We determine at what biaxial strain in the (0001) plane the band gap of ScAlO3 (R3c) comes to 4.34 eV within a tolerance of 0.03 eV. The calculations are carried out with PBEsol in VASP 6.6.1. The setup permits computations at -1.5, 0, +1.5 and +3 %, and no further settings are included in the series.

Starting at +1.5 %, we obtain 4.52 eV. The result lies above the target. One run alone does not reveal the direction in which to move, so we try 0 % next and obtain 4.70 eV. Drawing a straight line through the two most recent results, we estimate that the target is reached near +3.0 %. We therefore run at +3 %, the closest available setting, and obtain 4.33 eV. The target of 4.34 eV is thus met within the tolerance, which concludes the search.

All calculations made in the course of this search appear in the table below, in the order in which they were run.

| strain (%) | band gap (eV) |
|---|---|
| 1.5 | 4.52 |
| 0 | 4.70 |
| 3 | 4.33 |